The aim is to find, among 9 crystals of space group P4/nmm that contain nitrogen, a crystal whose density equals 4.277 g/cm³ to within 0.200 g/cm³. Candidates are evaluated successively by PBE calculations with CP2K.

The following table gives the known mean atomic mass for all candidates.

```
candidate  mean atomic mass (u)
TaNbN                        96
TaMoN                        97
TaSN                         76
TaSeN                        91
LaNiBN                       56
ScHfN2                       63
TiInN2                       48
CaNiBN                       31
CrWN                         83
```

Within crystals of space group P4/nmm that contain nitrogen, a higher mean atomic mass has mostly been found together with a higher density in previous results, and this observation informs which candidate is examined next.

Calculation of the density of CrWN, the first candidate, gives 12.938 g/cm³. With the result too high, CaNiBN is selected for its lower mean atomic mass (31 u). Its calculated value is 4.289 g/cm³. Accordingly, this is the crystal in question, and the search ends here.